The hunt for a set minimum direct gap among crystals of space group Pm that contain carbon

Calculations with PBE in GPAW are made one candidate at a time, to find which of 8 crystals of space group Pm that contain carbon has a minimum direct gap of 1.26 eV, within 0.05 eV.

Known values of mean atomic mass for all candidates are collected below.

\begin{tabular}{lr}
\hline
candidate & mean atomic mass (u) \\
\hline
HfSi5C6 & 32.6 \\
Sn2CN4 & 43.6 \\
ZrSi7C8 & 24.0 \\
HfSi7C8 & 29.4 \\
Si5SnC6 & 27.6 \\
TiSiC2 & 25.0 \\
Si7GeC8 & 22.8 \\
HfSiC2 & 57.6 \\
\hline
\end{tabular}

Previous results offer a hint for crystals of space group Pm that contain carbon: where the mean atomic mass is higher, the minimum direct gap is mostly smaller.

1. The search starts with Sn2CN4, which gives 0.22 eV.
2. Below the target, then. Next in line is TiSiC2, chosen for its lower mean atomic mass of 25.0 u, and it gives 1.29 eV.

This crystal fits, and the search ends here.